**Finding the strain along [100] under uniaxial stress that gives ScNbH2 (Pmmm) the wanted volume per atom**

In this exercise, the strain along [100] under uniaxial stress is varied until the volume per atom of ScNbH2 (Pmmm) lies within 0.01 Å³ of 11.72 Å³. The volume per atom is calculated with PBE in GPAW. The settings that can be run are 0, +0.8, +1.6 and +2.4 %, and nothing in between.

We start at +1.6 % and obtain 11.68 Å³.

So far the result is too low, and it is known that stretching a crystal usually gives it more volume. The search therefore continues with +2.4 % and obtains 11.73 Å³.

This result lies within the tolerance, and the search ends here.

Exactly 11.72 Å³ corresponds, by interpolation between the runs, to about +2.240 %.